**Search among films that contain arsenic for a given ionisation energy**

An ionisation energy of 4.25 eV, within 0.07 eV, is the target for a search among 12 films that contain arsenic. The calculations use PBEsol in the unnamed code, one candidate after another. Earlier calculations give the mean nearest-neighbour distance of each candidate:

<table>
<tr><th>candidate</th><th>crystal structure</th><th>film</th><th>mean nearest-neighbour distance (Å)</th></tr>
<tr><td>AlGaInAs3(110)</td><td>C222_1</td><td>5.5 Å</td><td>2.4572</td></tr>
<tr><td>Cd2Ge2As3P(110)</td><td>–</td><td>8 Å, P at the surface</td><td>2.4170</td></tr>
<tr><td>AlGa3As2P2(010)</td><td>Cm</td><td>5.9 Å</td><td>2.3695</td></tr>
<tr><td>SrCuAs(11-20)</td><td>P6_3/mmc</td><td>8.4 Å</td><td>2.5654</td></tr>
<tr><td>In3AsPN(11-20)</td><td>P3m1</td><td>6.0 Å</td><td>2.3426</td></tr>
<tr><td>BeSnAs2(110)</td><td>I-42d</td><td>7.9 Å</td><td>2.3180</td></tr>
<tr><td>Al4GaSbAs4(11-20)</td><td>R3m</td><td>4.1 Å</td><td>2.4208</td></tr>
<tr><td>LaAs2(001)</td><td>P2_1/c</td><td>15.2 Å</td><td>2.6617</td></tr>
<tr><td>In4AsP3(11-20)</td><td>P3m1</td><td>10.5 Å</td><td>2.5350</td></tr>
<tr><td>BaMg2As2(11-20)</td><td>P-3m1</td><td>13.4 Å</td><td>2.7676</td></tr>
<tr><td>Al2GaIn2As5(11-20)</td><td>R3m</td><td>4.1 Å</td><td>2.4577</td></tr>
<tr><td>Si3As3N(0001)</td><td>P6_3/m</td><td>5.7 Å</td><td>2.0648</td></tr>
</table>

Earlier results for films that contain arsenic show that those with a larger mean nearest-neighbour distance mostly have a lower ionisation energy. This guides the choice among the candidates.

The calculation for LaAs2(001) comes first and yields 3.51 eV.

The value is too low. With a smaller mean nearest-neighbour distance of 2.4572 Å, AlGaInAs3(110) is next and gives 4.23 eV.

Its result meets the target of 4.25 eV within the tolerance, and the search among the crystals ends.